Here the question is which of 11 crystals of space group P4/mmm gives a transverse speed of sound of 1.50 km/s. A deviation of 0.06 km/s is allowed. The transverse speed of sound is calculated candidate by candidate, using MACE-MPA-0 in MACE.

The volume per atom of every candidate is known from earlier calculations. Here they are.

| candidate | volume per atom (Å³) |
|---|---|
| GdPtSn2 | 22.62 |
| TaIr2Mo | 15.49 |
| SrCa2PbO | 25.10 |
| Hf2VCo | 16.78 |
| LiInS | 22.61 |
| LuMnHg2 | 21.21 |
| TaCo2Ag | 13.66 |
| TiCdSeO2 | 15.98 |
| Ba2TiTaO6 | 13.82 |
| MnNi6Pd5 | 13.09 |
| AgPd | 16.69 |

The choice is guided by earlier results. In crystals of space group P4/mmm, the volume per atom and the transverse speed of sound mostly move in opposite directions. A larger volume per atom points to a lower transverse speed of sound.

The search begins with AgPd. The transverse speed of sound is 1.86 km/s.

This lies above the target. A larger volume per atom should help. LuMnHg2 is taken next, with a volume per atom of 21.21 Å³. The result is 1.48 km/s.

The value lies within the tolerance. The crystal we wanted has been found.